## Search over share of Sb replaced by As for a wanted lattice parameter c of Al3GaSb3P (Amm2)

The question was which share of Sb replaced by As gave Al3GaSb3P (Amm2) a lattice parameter c of 11.731 Å, within 0.050 Å. It was answered with calculations using PBE in VASP 6.6.1. Calculations could be carried out only at 0, 33.3, 66.7 and 100 %.

Starting at 0 %, the calculated value was 12.073 Å. A value that was too high came from the first run, which had used the setting at the end of the range. The search therefore continued with 66.7 % on the only side left, and this run gave 11.580 Å. Following a straight line through the last two points, the target was expected at about 46 %. The next run, at 33.3 %, gave 11.830 Å. The target of 11.731 Å fell between the results of 33.3 % and 66.7 %, two neighbouring settings, and neither result was within the tolerance. The search therefore ended without a match. Of the two, 33.3 % came closest, with 11.830 Å. Interpolating linearly between the two results gave an estimate of about 47 % for the target.